## Progress report: thickness of a film with (001) faces and the density of states near the Fermi level of MoSi2 (I4/mmm)

I am looking for the thickness of a film with (001) faces at which the density of states near the Fermi level of MoSi2 (I4/mmm) comes to 1.24 states/eV per atom (within 0.05 states/eV per atom), using PBEsol in GPAW 26.7.0. My runs are restricted to 3.9, 7.8, 11.7 and 15.6 Å.

I started at 7.8 Å, which gives 0.48 states/eV per atom.
This is too low. One run does not tell me which direction to go, so I made a second run at 15.6 Å, which gives 0.26 states/eV per atom.
The last step went the wrong way. The next run, at 3.9 Å on the opposite side, gives 1.26 states/eV per atom.
That is close enough to the target of 1.24 states/eV per atom, and the search ends here.

The runs described in this report are summarised below in the order they were made.

| thickness (Å) | DOS within 0.2 eV of the Fermi level (states/eV per atom) |
|---|---|
| 7.8 | 0.48 |
| 15.6 | 0.26 |
| 3.9 | 1.26 |